The search concerns 12 crystals of the NiAs type, and the goal is a density of 8.54 g/cm³, within 0.20 g/cm³. With SevenNet-l3i5 in SevenNet, the candidates are calculated one at a time.

The following table gives the mean atomic mass, known already, for all candidates.

```
candidate  mean atomic mass (u)
MgTe                         76
VS                           42
NiSe                         69
NiS                          45
FeSi                         42
NiTe                         93
MoAs                         85
PdSi                         67
NiBi                        134
PdTe                        117
CoSi                         44
NaSb                         72
```

Earlier results for crystals of the NiAs type show that those with a higher mean atomic mass mostly have a higher density. This trend guides the choice of candidates.

A first calculation, for VS, yields a density of 5.17 g/cm³. Since the value falls short of the target, the search moves to NiTe, whose mean atomic mass of 93 u is higher. Its result is 8.37 g/cm³. Here the target of 8.54 g/cm³ is met, and the crystal in question has been found after two runs.